### Which share of N replaced by S brings the lattice parameter a of Zr2HfTi3N6 (Cm) to a set value

The task is to find the share of N replaced by S at which the lattice parameter a of Zr2HfTi3N6 (Cm) reaches 14.37 Å, within 0.03 Å. We answer it with PET-MAD-S 1.6 calculations in UPET 0.3.1. Calculations are available only at 0, 4.17, 8.33 and 16.67 %, so the answer has to be chosen from among these settings.

A first calculation at 4.17 % yields 13.75 Å. The result falls short of the target, and one run cannot tell us which way to go. A second run at 8.33 % gives 13.83 Å. The last step went the right way but not far enough, so the next run is at 16.67 %, further on. It gives 14.36 Å. Since this lies within the tolerance of the target value, we stop here, having made three runs in total.